Calculations with WC in SIESTA 5.4.2 are used to find the pressure that brings the lattice parameter c of BaCaCu2O4 (Amm2) to 16.08 Å within 0.01 Å. Calculations are available only at the following settings: 0, 2, 4 and 8 GPa.

A first calculation at 0 GPa yields 16.15 Å. With the result too high, the next setting is chosen on the side indicated by physics: pressure usually shortens the lattice parameters. The run at 2 GPa returns 16.11 Å. Drawing a straight line through the two most recent results gives an estimate of about 3.5 GPa. At 4 GPa, the nearest setting available, the value is 16.08 Å. The result is close enough to the target, and the search stops after three runs.